# Finding a crystal with a chosen longitudinal speed of sound among crystals that contain molybdenum

Among 11 crystals that contain molybdenum, I want one whose longitudinal speed of sound is 4.75 km/s, within 0.10 km/s. I run MACE-MPA-0 in MACE, one candidate after another.

The mean nearest-neighbour distance of every candidate is already known from earlier calculations. I list them here.

| candidate | mean nearest-neighbour distance (Å) |
|---|---|
| TiTaMo2 (Heusler) | 2.78 |
| NbCrMo2N4 (P-3m1) | 2.15 |
| Ta2Mo2CN (I-4m2) | 2.07 |
| Hf2Nb2MoC5 (R-3m) | 2.26 |
| HfIr2MoSi2 (Pmn2_1) | 2.49 |
| TiNbMo2 (Imm2) | 2.72 |
| Mo3Si4Ge2 (C2) | 2.57 |
| Mo3Sb2 (R-3m) | 2.73 |
| Nb2Co8CuMo (P-4m2) | 2.47 |
| TaCo3Ru3Mo (P4mm) | 2.62 |
| Fe3Mo3Sn2 (R-3m) | 2.62 |

Among crystals that contain molybdenum, a larger mean nearest-neighbour distance has mostly gone with a lower longitudinal speed of sound in earlier results. This guides my choice. Mo3Si4Ge2 comes first. It gives 7.54 km/s. Too high. Moving to a larger mean nearest-neighbour distance, the next choice is TiTaMo2 (2.78 Å), which yields 4.75 km/s. This crystal meets the target. Done after two runs.